Which of 14 crystals that contain boron has a minimum direct gap of 2.920 eV, within 0.200 eV? The minimum direct gap is calculated with PBEsol in VASP 6.6.1, one candidate at a time. For each candidate, the volume per atom is available from earlier calculations, as listed here.

```
candidate   structure  volume per atom (Å³)
BAs              R-3m                13.799
Sc2Al3B3N8         Pm                 9.425
ZrBN2Cl         I-4m2                13.529
MgB2C2          P-3m1                 7.347
Al2In2BAs5         Cm                22.651
Sc5B2N7          C2/m                10.799
Al5BN6             R3                 9.606
CsBC7            Amm2                14.597
B2PN           Pmn2_1                 8.551
SnPbB2O6          R-3                12.099
AlBAs2           P3m1                18.111
AlGa2BP4           Cm                17.803
LiBF4           P-43m                 9.872
Sc3BN4         P2_1/m                11.212
```

We can be guided by a trend seen before in crystals that contain boron: those with a larger volume per atom mostly have a smaller minimum direct gap.

Our first choice is Al5BN6, which gives 4.325 eV. This is too high, so we turn to a crystal with a larger volume per atom: SnPbB2O6, with 12.099 Å³. It gives 3.833 eV. Drawing a straight line through the last two points, we expect the target near a volume per atom of 16.725 Å³. The closest remaining candidate is AlGa2BP4, at 17.803 Å³, which yields 1.005 eV. A straight line through the last two results puts the target at a volume per atom of about 13.940 Å³. Of the remaining crystals, BAs comes nearest (13.799 Å³), and it gives 1.916 eV. Too low. We therefore choose ZrBN2Cl, whose volume per atom is smaller (13.529 Å³), and find 2.825 eV. This is the crystal we were looking for, so the search ends after five runs.